## Thickness of a film with (10-10) faces required for a given band gap of CdS (wurtzite)

The aim is to find the thickness of a film with (10-10) faces at which CdS (wurtzite) has a band gap of 2.217 eV, within 0.030 eV. The band gap is calculated with HSE06@PBE in GPAW. The crystal structures were relaxed beforehand with PBE. The settings at which a run can be performed are 3.6, 7.3, 10.9 and 14.6 Å, and no intermediate values are available.

Starting point: 3.6 Å, with a result of 2.867 eV. Because the starting setting lies at the edge of the range and its result is too high, the remaining settings all lie on one side. Of these, 7.3 Å is run next and yields 2.461 eV.

The value approached the target but did not reach it. The next setting, 14.6 Å, lies further on and gives 2.198 eV. The value is within the tolerance. The search ends.